Adjustment of the band gap of GaP (R-3m) by variation of shear strain between [11-20] and [1-100]

For GaP (R-3m), the shear strain between [11-20] and [1-100] was sought at which the band gap equals 1.90 eV to within 0.01 eV, using GPAW 26.7.0 with PBE0@PBE. The geometries were taken from an earlier relaxation with PBEsol. Of all conceivable settings, runs are possible only at 0, +1.5, +3 and +4.5 %.

The first setting tested was 0 %, giving 2.07 eV. A value that was too high was obtained with the first run, which used an extreme setting. Settings on one side only are left to be tried. +1.5 % was run next and yielded 1.99 eV. Joining the last two results by a straight line puts the target at roughly +3.2 %. At +3 %, the nearest available setting, the result was 1.90 eV. At +3 %, the result of 1.90 eV satisfies the target of 1.90 eV. In total, three runs were needed.

For reference, the runs described above are tabulated below in order of execution.

| strain (%) | band gap (eV) |
|---|---|
| 0 | 2.07 |
| 1.5 | 1.99 |
| 3 | 1.90 |